# ZrHf3O8 (P-42m): the share of Hf replaced by Ti needed for a wanted band gap

I search for the share of Hf replaced by Ti that brings the band gap of ZrHf3O8 (P-42m) to 2.762 eV ± 0.100 eV, calculating with PBE in CP2K 2026.2. Structures had been relaxed with PBEsol prior to these runs. Runs are available at 0, 33.3, 66.7 and 100 % and at no other settings.

At 33.3 %, the result is 3.441 eV. Too high so far. I probe 0 % to see which way the value moves, and obtain 4.532 eV. From a straight line through the last two points, the target lies at roughly 54 %. I use 66.7 % and get 3.005 eV. The value moved the right way but stopped short, so I try 100 %, further along. It gives 2.463 eV. I found no setting that works. The target of 2.762 eV lies between the results for 66.7 % and 100 %, which are neighbours in the list, yet both miss the tolerance. Closest: 66.7 %, with 3.005 eV. Linear interpolation puts the target near 82 %.

The table below lists every run described above, in the order I made them.

```json
[
  {"share replaced (%)": 33.3, "band gap (eV)": 3.441},
  {"share replaced (%)": 0, "band gap (eV)": 4.532},
  {"share replaced (%)": 66.7, "band gap (eV)": 3.005},
  {"share replaced (%)": 100, "band gap (eV)": 2.463}
]
```